This search covers 8 crystals that contain antimony. The goal is a minimum direct gap of 0.32 eV, within 0.04 eV. Each candidate is calculated in turn with r2SCAN in VASP.

The table below gives the known mean atomic mass of every candidate.

```
candidate           mean atomic mass (u)
NaMgSb (P4/nmm)                       56
Al4SbAsP2 (R3m)                       46
In3SbP2 (Imm2)                        88
Al4SbAs3 (Amm2)                       57
AlGaIn2Sb2As2 (Cm)                    90
GaSbAsP (R3m)                         74
Al5SbAs2P2 (Imm2)                     47
In4SbAsP2 (P-4m2)                     90
```

The choice of candidate relies on earlier results for crystals that contain antimony. In those results, the minimum direct gap is mostly smaller where the mean atomic mass is higher. The search starts with Al5SbAs2P2. The result is 1.35 eV. This is too high. So a crystal with a higher mean atomic mass is next: In3SbP2, with 88 u. It gives 0.32 eV. This crystal is the one that was searched for.